The question is which strain along [11-20] under uniaxial stress gives Al2Ga2BP5 (R3m) a volume per atom of 18.570 Å³, to within 0.020 Å³, and it is answered by PBE calculations in VASP. Calculations are available only at -4.5, -3, -1.5 and 0 %, so the answer has to be chosen from among these settings.

We begin at 0 % and obtain 19.054 Å³. As the value we have is too high, we use the fact that stretching a crystal usually gives it more volume to decide where to go next. This points to −1.5 %, for which the calculation gives 18.898 Å³.

Taking the last two runs as points on a straight line puts the target at roughly −4.7 %. Running at −4.5 %, as near to that as the settings allow, gives 18.577 Å³. Since this lies within the tolerance of the target value, we stop here, having made three runs in total.